Calculations with PBEsol, run in VASP 6.6.1, can tell us at which pressure the volume per atom of YAgO2 (P6_3/mmc) comes to 15.175 Å³, within a tolerance of 0.090 Å³. It helps to keep in mind that the calculations cover just 0, 4, 8, 12 and 16 GPa, and nothing beyond these settings.

We begin at 0 GPa, which gives 16.133 Å³.

With the current result too high, physics offers a clear hint: pressure lowers the volume per atom. Following that hint, the search moves to 4 GPa, which gives 15.614 Å³.

Following a straight line through the latest two runs leads to roughly 7.4 GPa. At 8 GPa, the closest setting, the value is 15.168 Å³.

The search ends at 8 GPa, where the result of 15.168 Å³ meets the target, after three runs.